Screening crystals that contain indium for a target band gap

The search covers 11 crystals that contain indium and looks for a band gap of 3.2 eV, allowing 0.1 eV. Candidates are calculated singly with HSE06@PBE, using GPAW. Before these calculations, the crystal structures had been relaxed with a different method, r2SCAN. For all candidates the mean atomic mass is known in advance, as the following table shows.

| candidate | structure | mean atomic mass (u) |
|---|---|---|
| Al3Ga2InAs6 | Pm | 65.40 |
| Cs2InAgClF5 | I4mm | 61.90 |
| AlIn3As4 | Cc | 83.89 |
| Ba2YInSe5 | Cmc2_1 | 97.03 |
| AlIn5As2P4 | P3m1 | 72.90 |
| Ga2InP3 | I-4m2 | 57.86 |
| InCl | rock salt | 75.13 |
| Al2GaInO6 | R3 | 33.45 |
| InPS4 | I-4 | 45.67 |
| InCdBr3 | Pnma | 93.39 |
| Al2InN3 | Cmc2_1 | 35.13 |

Among crystals that contain indium, earlier results show that those with a higher mean atomic mass mostly have a smaller band gap. This guides the choice of the next candidate.

1. Beginning with AlIn3As4, the workflow obtains a band gap of 0.8 eV.
2. This is too low, so the next candidate should have a lower mean atomic mass. The choice is InPS4, whose mean atomic mass is 45.67 u, and it gives 3.4 eV.
3. With the last result too high, Ga2InP3 is chosen next for its higher mean atomic mass of 57.86 u. Its calculation gives 1.9 eV.

The search ends here without a match. Taken together, the results so far and the rule that guided the search place the wanted crystal at a mean atomic mass between 45.67 u and 57.86 u, yet none of the untried candidates falls in that range. The closest result came from InPS4, at 3.4 eV.